At which biaxial strain in the (001) plane does the volume per atom of SiGe (Imm2) come to 22.21 Å³, within 0.02 Å³? This question is addressed by PBEsol calculations performed with Quantum ESPRESSO 7.5. The search is restricted to the discrete settings -1.5, -1, -0.5 and 0 %.

An initial run at 0 % yields 22.49 Å³.

The result to date is too high. It is established that stretching a crystal usually gives it more volume, so the search continues with -0.5 %, for which a value of 22.34 Å³ is obtained.

The last two runs, joined by a straight line, indicate a setting of about -0.93 %. The nearest available choice is -1 %, returning 22.20 Å³.

As this matches 22.21 Å³ within the tolerance, the procedure is complete after three runs.